### Searching crystals of two elements for a chosen band gap

Among 11 crystals of two elements, we search for one whose band gap equals 3.1 eV to within 0.2 eV. Each candidate is calculated in turn with PBE0 in the unnamed code.

The mean nearest-neighbour distance of every candidate is already known from earlier calculations and is collected below.

```
candidate  structure  mean nearest-neighbour distance (Å)
SnO2        I4_1/amd                                 2.05
Ta2O5           C2/c                                 1.89
SiO2            Pa-3                                 1.81
HgSe        wurtzite                                 2.67
TiO2          rutile                                 1.94
ZnO              R3m                                 1.98
TiO2        I4_1/amd                                 1.93
V2O5            C2/c                                 1.67
ZnSe        wurtzite                                 2.47
HfO2          rutile                                 2.09
CdO              R3m                                 2.19
```

Earlier results for crystals of two elements show that those with a larger mean nearest-neighbour distance mostly have a smaller band gap. This trend guides the choice among the candidates.

1. The search starts with HfO2, whose band gap is found to be 6.4 eV.
2. This is too high, so a crystal with a larger mean nearest-neighbour distance is chosen next: ZnSe, with a mean nearest-neighbour distance of 2.47 Å. It gives 3.0 eV.

That crystal meets the target within the tolerance, so the search concludes here, having taken two runs.